**Biaxial strain in the (0001) plane as a means of setting the density of Si2GeSnO8 (P3)**

Using VASP at the r2SCAN level, we search for the biaxial strain in the (0001) plane at which the density of Si2GeSnO8 (P3) equals 2.88 g/cm³ within 0.01 g/cm³. Runs could be performed exclusively at 0, +0.8, +1.6 and +2.4 %, and no intermediate settings were considered.

A first calculation is made at 0 %, giving 2.92 g/cm³. The current value is too high. As stretching a crystal usually lowers its density, the appropriate next setting is +1.6 %, for which the calculation returned 2.84 g/cm³. A linear estimate based on the last two runs places the target near +0.80 %. The closest available setting is +0.8 %, which yields 2.88 g/cm³. This value lies within the tolerance, and the search therefore ends after three runs.